At which biaxial strain in the (001) plane does the band gap of SrCaTaGaO6 (I-4) come to 6.78 eV, within 0.01 eV? We answer this with PBE0@PBE calculations in GPAW. We take the crystal structures as relaxed with r2SCAN and do not relax them again. Runs are available at 0, +1.2, +2.4 and +3.6 % and at no other setting.

At 0 %, the first calculation yields 6.82 eV. The opening run at the edge of the range returns a value above the target. That leaves settings on one side only, and +1.2 % comes next, with a result of 6.78 eV. This falls inside the tolerance, and no further run is needed.